Out of 8 crystals with the wurtzite structure, I want one whose effective hole mass comes to 0.321 mₑ within 0.010 mₑ. The calculations use mBJ in VASP 6.6.1, and I do them for one candidate at a time. The geometries come from an earlier relaxation with PBEsol. The table below lists the band gap of each candidate from earlier calculations.

| candidate | band gap (eV) |
|---|---|
| CdSe | 2.02 |
| CdS | 2.74 |
| BN | 6.69 |
| InP | 1.71 |
| ZnS | 3.89 |
| ZnSe | 2.92 |
| BP | 1.92 |
| GaN | 3.12 |

My choice follows a trend from earlier results for crystals with the wurtzite structure: a larger band gap mostly means a larger effective hole mass. The first candidate is ZnS, with an effective hole mass of 0.661 mₑ. The value lies above the target, which points to a smaller band gap. The next candidate is InP, with 1.71 eV, and it yields 0.300 mₑ. From the last two runs, a straight line reaches the target at a band gap of about 1.84 eV. I took BP (1.92 eV), the nearest one left, and got 0.393 mₑ. I stopped the search at this point. According to the results so far and the rule that guided the selection, a suitable crystal would need a band gap between 1.71 eV and 1.92 eV. No remaining candidate on my list meets that condition. The nearest I reached was 0.300 mₑ, for InP, over three runs in total.